### Band gap of crystals of space group P3m1: search for a target value

To find which of 14 crystals of space group P3m1 has a band gap of 1.0 eV within 0.1 eV, candidates are calculated singly with HSE06@PBE in GPAW 26.7.0. Structures used here come from an earlier relaxation with r2SCAN. The table lists the known mean atomic mass of every candidate.

```
candidate	mean atomic mass (u)
BeCd2SeS2	62.8
Zn2CdO3	48.5
Al2Ga4As3P3	54.2
MgCd7Se8	90.2
AlInP2	50.9
CaZn2CdO4	43.4
Mg3Hg3SeS5	76.2
Al3GaIn4N8	45.1
AlGa2As3	65.2
Zn3Cd2HgS6	67.8
Al2GaAs2P	50.8
Cd4Te2SeS	102.0
MgZn8CdSe10	72.5
AlBPN	20.7
```

Earlier data on crystals of space group P3m1 show that the band gap is mostly smaller where the mean atomic mass is higher. This holds for crystals of space group P3m1 and directs the search.

For AlBPN, the first candidate, the band gap comes out as 2.1 eV. With the value too high, the next candidate is Mg3Hg3SeS5, with a higher mean atomic mass (76.2 u). It yields 1.0 eV. This is the crystal that was looked for, and the search ends.